A search of crystals of the Cu3Au type for a given density

Which of the 10 crystals of the Cu3Au type has a density of 19.7 g/cm³? A result within 0.4 g/cm³ is accepted, and the density is obtained for each candidate separately from LDA calculations in VASP.

The search is guided by the mean atomic mass, which is known for each candidate and given in the table below.

```
candidate  mean atomic mass (u)
YbAl3                        63
LiY3                         68
SrCa3                        52
SrBe3                        29
Zn3Re                        96
LiGa3                        54
SrMg3                        40
HfRe3                       184
RbAg3                       102
LiAg3                        83
```

Earlier results for crystals of the Cu3Au type show a tendency for a higher mean atomic mass to go with a higher density, and this tendency guides the search.

LiY3 is calculated first. The result is 4.2 g/cm³. The value lies below the target. A candidate with a higher mean atomic mass is therefore needed, and HfRe3, with 184 u, is calculated, giving 19.7 g/cm³. The search is concluded here, as this crystal gives the required value.